The band gap of AlInO3 (P6_3/mmc) was to be brought to 3.663 eV, within 0.010 eV, by choosing the biaxial strain in the (10-10) plane. Each run used HSE06@PBE in GPAW. The crystal structures had been relaxed with PBE before these calculations. Runs were possible only at -1, 0, +1 and +2 %.

At 0 %, the first run gave 3.752 eV.

The value was above the target. With a single run the direction was unknown, so a second run followed at +1 %, giving 3.670 eV. This was close enough to 3.663 eV to end the search. In total it took two runs.